Screening crystals that contain tellurium by minimum direct gap

Among 11 crystals that contain tellurium, one with a minimum direct gap of 1.986 eV, within 0.080 eV, is wanted. The calculations are done with r2SCAN in GPAW, candidate by candidate.

For each candidate we already have the formation energy from previous calculations:

| candidate | structure | formation energy (eV/atom) |
|---|---|---|
| In2TeSe | Fmmm | -0.4583 |
| ZnCd3PbTe4Se | C222 | -0.4937 |
| Ge6TeSe5 | Cm | -0.1468 |
| ZnBeHgTe3 | Cm | -0.4030 |
| Mg2Pb2Te3Se | Fmm2 | -0.6948 |
| Ge8Te5Se3 | Cm | -0.0819 |
| NaLaTe2 | R-3m | -1.6641 |
| Cd2TeSe | Pmn2_1 | -0.6450 |
| Cd5Te3Se2 | Cm | -0.6310 |
| Mg2TeS | I-42d | -1.3360 |
| Mg3Zn3Cd2Te8 | Cmm2 | -0.7409 |

Among crystals that contain tellurium, earlier results suggest that the minimum direct gap is mostly smaller when the formation energy is higher. The search makes use of this trend. A first calculation for Ge6TeSe5 gives 0.721 eV. The value falls short of the target, so we go to a lower formation energy. For Mg3Zn3Cd2Te8 (formation energy -0.7409 eV/atom), the result is 1.980 eV. Since this is close enough to 1.986 eV, we have found the crystal and stop here after two runs.